The aim is to find the thickness of a film with (10-10) faces that brings the net spin moment per atom of CrSb (NiAs type) to 1.423 μB within 0.006 μB. We calculate this with PBE in CP2K 2026.2. The calculations start from structures relaxed with PBEsol. We compute this quantity only at 3.4, 6.8, 10.3 and 13.7 Å.

We start at 10.3 Å and obtain 1.468 μB.

This lies above the target, and one point cannot show how the value changes, so a second run follows at 13.7 Å. It gives 1.424 μB.

This result lies within the tolerance, and the search ends.